For GaCu6Sn (Pmm2), which biaxial strain in the (001) plane brings the strain normal to the plane to 0.83 %, within 0.20 %? We calculate it with PBEsol, using VASP. The settings we can actually compute are -1.6, -0.8, +0.8 and +1.6 %, and no others.

At +1.6 % the result is -1.70 %. So far the result is too low. The physics helps here: a crystal that is stretched in a plane usually gets thinner across it. Following that, we run +0.8 % and obtain -0.85 %.

Fit a straight line to the last two results and the target lands at roughly -0.78 %. At -0.8 %, the nearest setting, we get 0.89 %. This is close enough to 0.83 %, within the tolerance. The search ends after three runs.